This search covers 12 crystals of space group P2/m. The target is a formation energy of -0.5299 eV/atom, within 0.0600 eV/atom, and each candidate gets its own PET-MAD-S 1.6 run in UPET 0.3.1.

Here is the mean nearest-neighbour distance of each candidate, taken from earlier calculations.

```
candidate	mean nearest-neighbour distance (Å)
Sc2AlInN4	2.175
WMo7	2.735
Ti4Si3Ge	2.604
Al3SbAs2	2.671
MgNbMo2	2.686
NaLaZn4P4	2.528
Ta2Se5	2.447
HfTi2MoC4	2.181
LuScF6	2.134
Ti2NbSi2Ge	2.582
ZrHf2N2	2.276
Ta5NbV2C8	2.181
```

We use a trend from earlier results for crystals of space group P2/m: where the mean nearest-neighbour distance is larger, the formation energy is mostly higher.

The search begins with ZrHf2N2. The result is -1.5745 eV/atom. This is too low, so we pick a crystal with a larger mean nearest-neighbour distance: Ta2Se5, at 2.447 Å. It gives -0.5140 eV/atom. This crystal is the one we were looking for.